Finding the share of Hf replaced by Nb that gives HfB2 (P6/mmm) a target density

Using UPET at the PET-OMAD-S level, we search for the share of Hf replaced by Nb that brings the density of HfB2 (P6/mmm) to 9.806 g/cm³ within 0.200 g/cm³. The accessible settings are limited to 0, 25, 50, 75 and 100 %.

Initially, at 25 %, the value is 10.355 g/cm³. This is too high, and one run does not indicate the direction, so a second run at 50 % follows. It gives 9.280 g/cm³. Since neither 25 % nor 50 % gives a result within the tolerance, no setting is found, even though these neighbours bracket the target of 9.806 g/cm³. The closest is 50 %, at 9.280 g/cm³. By linear interpolation, the target corresponds to about 38 %.